## Which of the crystals that contain zirconium has the wanted elastic constant C12

Among 11 crystals that contain zirconium, one with an elastic constant C12 of 100 GPa, within 7 GPa, is wanted. Calculations with PBEsol in VASP treat one candidate at a time. Previous calculations supply the volume per atom for all candidates. They are listed below.

```
candidate     structure  volume per atom (Å³)
ZrTa2C3          I4/mmm                  11.5
Rb2ZrCl6          Fm-3m                  28.6
ZrMoC2            P-6m2                  11.2
ZrHfS4            I-4m2                  22.7
SrZrTeO2         P4/mmm                  20.8
BaZr2PbO6        P4/mmm                  14.4
Zr2CN            P4/mmm                  12.3
Zr2RuSi        P6_3/mmc                  18.4
ZrPtGe     half-Heusler                  19.2
ZrHfN2F2          P-4m2                  11.2
Zr4C3N            Pm-3m                  12.5
```

Among crystals that contain zirconium, a larger volume per atom has in earlier results mostly gone together with a lower elastic constant C12. The search draws on this tendency.

The first candidate is ZrHfN2F2. Its elastic constant C12 comes out as 237 GPa. Too high a result points to a crystal with a larger volume per atom. The choice is SrZrTeO2, with 20.8 Å³. It yields 103 GPa. This value is close enough to the target of 100 GPa. The search among the crystals ends here.